# Minimum direct gap of Al4Se3S (P3m1) as a function of biaxial strain in the (0001) plane

We want the biaxial strain in the (0001) plane that brings the minimum direct gap of Al4Se3S (P3m1) to 2.481 eV. A deviation of up to 0.030 eV is accepted. The runs use r2SCAN, in VASP. The structures were relaxed beforehand with PBE+D3(BJ). Only a fixed set of settings is allowed: -3, -1.5, 0, +1.5 and +3 %.

To begin, we take 0 %. This yields 2.722 eV. That is too high. One run cannot show which way to go, so we try a second setting, at -3 %. It gives 2.758 eV. That step went the wrong way. We turn back and try +1.5 %, on the other side. It gives 2.465 eV. This is within the tolerance, so the search ends.